The search covers 10 crystals of space group P-3m1 that contain phosphorus, and ends when a candidate with a maximum zone-centre phonon frequency without LO shift of 526.3 cm⁻¹, within 10.0 cm⁻¹, is found. Each PBEsol calculation is done in VASP 6.6.1.

For reference, the table below lists the mean nearest-neighbour distance of every candidate from previous calculations.

\begin{tabular}{lr}
\hline
candidate & mean nearest-neighbour distance (Å) \\
\hline
Hf2PC & 2.390 \\
CaZn2P2 & 2.506 \\
CaPb2P2 & 2.781 \\
Mg3P2 & 2.579 \\
Cs3P2Cl9 & 2.593 \\
BaHg2P2 & 2.734 \\
MgBe2P2 & 2.290 \\
K2BaMgP2O8 & 1.828 \\
Zr2PC & 2.420 \\
SrZn2P2 & 2.551 \\
\hline
\end{tabular}

For crystals of space group P-3m1 that contain phosphorus, previous results suggest that the maximum zone-centre phonon frequency without LO shift is mostly lower when the mean nearest-neighbour distance is larger, and the candidates are chosen with this in mind.

The first candidate is SrZn2P2, with a maximum zone-centre phonon frequency without LO shift of 298.6 cm⁻¹. Too low, so MgBe2P2 is chosen next for its smaller mean nearest-neighbour distance of 2.290 Å. Its result is 527.3 cm⁻¹. This crystal is therefore the one that was looked for, and no further candidates need checking.